# Crystals that contain germanium with a target band gap: a computational search

We search 10 crystals that contain germanium for a band gap of 3.970 eV, allowing a tolerance of 0.200 eV. Each candidate is treated individually with VASP 6.6.1 at the LAK level. Structural relaxation preceded the present calculations and was carried out with r2SCAN. The mean atomic mass of each candidate, already known, is listed below.

```
candidate,structure,mean atomic mass (u)
ScInSiGeO7,P1,33.86
Ta3Si2Ge4,C2,98.84
HfTiSi3Ge,C2,63.87
SiGeO4,P-6m2,27.45
GeO2,P4_12_12,34.88
Pd3PtSi2Ge2,Cmc2_1,89.47
CoPtSiGe,Pmc2_1,88.68
GeO2,Pccn,34.88
Mg3Si2GeP6,C2,32.30
Cs2GeSnBr2Cl4,I4/mmm,75.88
```

For crystals that contain germanium, prior data suggest that the mean atomic mass and the band gap move in opposite directions: a higher mean atomic mass mostly coincides with a smaller band gap. This relation is used to guide the search.

For the first candidate, Cs2GeSnBr2Cl4, the calculation yields 0.862 eV.

The value lies below the target. The next candidate, ScInSiGeO7, has a lower mean atomic mass of 33.86 u and gives 4.145 eV.

Accordingly, this is the crystal in question, and the search ends here.